### Search of films that contain arsenic for a wanted electron affinity

Here the task is to pick, out of 10 films that contain arsenic, one whose electron affinity is 4.68 eV, within 0.03 eV. Each candidate is run separately with HSE06@PBE in GPAW 26.7.0. Structures came from an earlier relaxation with r2SCAN. The table below lists the band gap of each candidate, as known from earlier calculations.

```
candidate        crystal structure    film  band gap (eV)
AlGaAsP(010)                    Cm  11.8 Å          1.756
AlGa4As5(010)                   Cm   8.1 Å          1.721
AlGa2As2P(010)                Imm2   5.9 Å          0.941
In3AsP2(010)                  Imm2  18.9 Å          1.189
AlIn2Sb2As(010)               Imm2  19.8 Å          0.826
AlGa2Sb2As(100)               Imm2   8.6 Å          1.078
AlInAs2(100)                Pmn2_1   4.2 Å          2.351
GaAs(110)              zinc blende   8.0 Å          1.650
Tl3AsSe2S(010)                  Cm   9.6 Å          1.931
MgSnAs2(110)                 I-42d  10.8 Å          1.400
```

Among films that contain arsenic, a larger band gap mostly goes with a smaller electron affinity, at least in earlier results. That is a useful guide here. Starting with AlGaAsP(010), the result is 3.96 eV. Since the result is below the target, I picked AlGa2As2P(010), with a smaller band gap of 0.941 eV, and got 4.70 eV. With that, the search is over, since this crystal meets the target within tolerance.